Computational screening of crystals of space group P-6m2 by minimum direct gap

One at a time, 10 crystals of space group P-6m2 are calculated with PBEsol in the unnamed code until one gives a minimum direct gap of 2.61 eV within 0.06 eV.

For each candidate, the formation energy from earlier calculations is shown below.

| candidate | formation energy (eV/atom) |
|---|---|
| KCaLuH6 | −0.410 |
| Ca2TeSe | −1.778 |
| Sc2AlInO6 | −2.874 |
| Na2LiCuSe2 | −0.842 |
| YSc2AlO6 | −3.277 |
| Y2AgAuO4 | −2.287 |
| ScGaIn2O6 | −2.172 |
| Sc5AlN6 | −1.782 |
| InAlN2 | −0.373 |
| AuBiS2 | −0.149 |

Among crystals of space group P-6m2, a higher formation energy has mostly gone with a smaller minimum direct gap in earlier results. The choice of candidates follows this trend.

For Ca2TeSe, the first candidate, the calculated minimum direct gap is 1.79 eV. A lower formation energy is needed, and YSc2AlO6 (−3.277 eV/atom) is calculated next, returning 3.46 eV. Next comes Y2AgAuO4, whose formation energy of −2.287 eV/atom is closest to the linear estimate of −2.514 eV/atom. Its result is 2.62 eV. This identifies the crystal sought, which concludes the search.